### Search among crystals that contain caesium for a set band gap

Among 10 crystals that contain caesium, one with a band gap of 2.6 eV (tolerance 0.1 eV) is sought. The band gap is calculated candidate by candidate using PBEsol in VASP. Each candidate's formation energy is already known from earlier work and is given in the table below.

| candidate | structure | formation energy (eV/atom) |
|---|---|---|
| Cs2Te | Fdd2 | -0.97 |
| Cs2PtF6 | P-3m1 | -2.19 |
| Cs3GaCl6 | Fm-3m | -1.69 |
| CsRbIn2BrCl5 | Imm2 | -1.45 |
| CsRbSe3 | Cmc2_1 | -0.81 |
| Cs2Sn2I3Cl3 | P-4m2 | -1.26 |
| CsK3F4 | Pm-3m | -2.67 |
| Cs4SnPbCl12 | P4/mmm | -1.50 |
| Cs2LiGaH6 | P-3m1 | -0.24 |
| Cs6Cl4O | R-3c | -1.77 |

Earlier results for crystals that contain caesium show that those with a higher formation energy mostly have a smaller band gap, which guides the choice of candidate.

The first calculation, for CsRbIn2BrCl5, gives a band gap of 1.1 eV. The result falls short of the target, so a crystal with a lower formation energy is needed. Cs2PtF6, with -2.19 eV/atom, gives 2.6 eV. This is the crystal being sought, so the search ends here.